We want to find the pressure at which GaInSe2 (R3m) has a mean nearest-neighbour distance of 2.54 Å, give or take 0.01 Å. To find it, we run rVV10 in the unnamed plane-wave code. We can only run the calculation at a fixed set of settings, namely 0, 2, 4 and 6 GPa.

So first we try 0 GPa. That gives 2.61 Å. The value so far is too high. We know that pressure usually brings the atoms closer together, so the next setting should lie on the side that corrects this. That points to 2 GPa, which gives 2.58 Å. If we draw a straight line through the last two runs, it reaches the target at about 4.7 GPa. The nearest setting we can use is 4 GPa, and that gives 2.56 Å. A straight line through the last two results hits the target at roughly 6.0 GPa. The nearest setting to that is 6 GPa, which gives 2.54 Å. This result is within the tolerance, which ends the search.